We searched for the share of Te replaced by Se that brought the density of W3MoTe8 (Pm) to 9.222 g/cm³, within 0.040 g/cm³, using PBE+D3(BJ) calculations performed with the unnamed plane-wave code. The grid of settings comprised 0, 12.5, 50, 87.5 and 100 % only.

A first calculation was made at 12.5 % and gave 9.288 g/cm³. A second run was needed to determine the direction, because the value was too high. At 0 % it gave 9.356 g/cm³.

The change was in the wrong direction. Moving to the other side, to 50 %, gave 9.105 g/cm³. Although the target of 9.222 g/cm³ fell between the results of the adjacent settings 12.5 % and 50 %, neither was within the tolerance. The nearest result was 9.288 g/cm³, obtained with 12.5 %. Interpolating linearly gave an estimate of about 26 % for the target.